**A crystal with the wanted lattice parameter a among crystals of space group Pmmm that contain silicon**

Goal: among 13 crystals of space group Pmmm that contain silicon, find one with a lattice parameter a of 3.5083 Å (tolerance 0.0100 Å). Each candidate is calculated separately in Quantum ESPRESSO 7.5 at the PBEsol level.

The mean atomic mass, already known, is listed for each candidate:

```
candidate    mean atomic mass (u)
ZrTi2NbSi4                     49
Ti3NbSi2Ge2                    55
Zr2SiGe                        71
TiPdSi2                        53
ZrTiSiGe                       60
Ti3TaSi2Ge2                    66
Ti2SiGe                        49
TiNbV2Si4                      44
Cu3Pd3Si2                      71
Hf2TiNbSi4                     76
Hf2SiGe                       114
SnSiO4                         35
LaYRu6Si4                      79
```

Earlier results for crystals of space group Pmmm that contain silicon show that those with a higher mean atomic mass mostly have a larger lattice parameter a. This guides the choice. For ZrTiSiGe, taken first, the lattice parameter a is 3.7704 Å. To bring the value down, SnSiO4 is chosen (mean atomic mass 35 u, lower). Result: 2.9514 Å. A straight line through the last two results puts the target at a mean atomic mass of about 52 u. Nearest among those left is TiPdSi2 (53 u), which gives 3.5038 Å. That matches. Search done after three runs.